## Tuning the lattice parameter a of HfPtSe4 (P2/m) through the pressure

Question: at which pressure does the lattice parameter a of HfPtSe4 (P2/m) reach 5.51 Å, within 0.02 Å? Calculations with PBE+D3(BJ) in GPAW 26.7.0 answer it. Settings are limited to 0, 2, 4, 6 and 8 GPa.

Starting at 0 GPa gives 5.88 Å.
Because pressure usually shortens the lattice parameters, a value that is too high points to 2 GPa as the next setting. It gives 5.71 Å.
From the last two runs, a straight line points to about 4.4 GPa. Running at the nearest setting, 4 GPa, gives 5.63 Å.
Right direction, not far enough. Next is 6 GPa, which gives 5.56 Å.
The linear estimate from the last two runs is about 7.4 GPa, so the next run is at 8 GPa, the nearest setting: 5.50 Å.
The result is within tolerance, which ends the search after five runs.